Among 10 crystals that contain lanthanum, we look for one with a maximum zone-centre phonon frequency without LO shift of 814.53 cm⁻¹, within 10.00 cm⁻¹. The maximum zone-centre phonon frequency without LO shift is calculated for one candidate at a time with PBE in VASP.

The table below gives the mean nearest-neighbour distance for each candidate, taken from earlier calculations.

| candidate | structure | mean nearest-neighbour distance (Å) |
|---|---|---|
| RbLaTi2O6 | P4/mmm | 2.130 |
| KLaTi2O6 | P4/mmm | 2.115 |
| La2TiSnO6 | R-3 | 2.116 |
| LaZnPO | P4/nmm | 2.436 |
| LaYO3 | P3m1 | 2.333 |
| NaLaSn2O6 | P4/mmm | 2.198 |
| CsLaHf2O6 | P4/mmm | 2.241 |
| NaLaTi2O6 | P4/mmm | 2.098 |
| LaLuAl2O6 | P4/mmm | 2.012 |
| La4Bi3Sb | Pm-3m | 3.314 |

Previous results for crystals that contain lanthanum point to a pattern. Those with a larger mean nearest-neighbour distance tend to have a lower maximum zone-centre phonon frequency without LO shift, and this pattern steers the search.

First in line is NaLaTi2O6, with a result of 749.11 cm⁻¹. To bring the value up toward the target, we take LaLuAl2O6, with a smaller mean nearest-neighbour distance of 2.012 Å. Its result is 818.18 cm⁻¹. That result lies within the tolerance, which makes this crystal the one being sought. The search ends after two runs.